To find out at which pressure the lattice parameter a of SiPbP2 (R3m) equals 3.695 Å within 0.004 Å, a series of LDA runs was made in SIESTA 5.4.2. Keep in mind that results exist only at 0, 1, 2 and 3 GPa.

We start at 0 GPa, which gives 3.733 Å. The value so far is too high. Since pressure usually shortens the lattice parameters, the next setting to try is 1 GPa, which gives 3.697 Å. This is close enough to the target of 3.695 Å, and the search ends after two runs.